**Target band gap for MgSiN2 (Pna2_1): scan of thickness of a film with (010) faces**

At which thickness of a film with (010) faces does the band gap of MgSiN2 (Pna2_1) reach 3.04 eV within 0.02 eV? Determined by calculations with PBEsol in GPAW. Only the settings 6.5, 9.7, 12.9 and 16.2 Å are available for runs.

At 9.7 Å the value is 2.96 eV. Too low, direction unknown from one run. Second run at 16.2 Å gives 3.08 eV.

The runs at 9.7 Å and 16.2 Å bracket the target. Next, 12.9 Å between them, giving 3.03 eV. The search is complete after three runs, as this result lies within tolerance.